At which share of Ga replaced by Al does the longitudinal speed of sound of GaAs (zinc blende) reach 5.505 km/s, within 0.040 km/s? I answer this with PW91 calculations in GPAW. The settings I can compute are limited to 25, 50, 75 and 100 %.

Starting at 50 %, I get 5.257 km/s. Too low so far. I probe 25 % to see which way the value moves, and obtain 5.029 km/s. The linear estimate from the last two runs is about 77 %. I run the closest setting, 75 %, and get 5.515 km/s. This meets the target within the tolerance, which ends the search after three runs.

For reference, I give the full list of runs in the order in which they were carried out.

| share replaced (%) | longitudinal speed of sound (km/s) |
|---|---|
| 50 | 5.257 |
| 25 | 5.029 |
| 75 | 5.515 |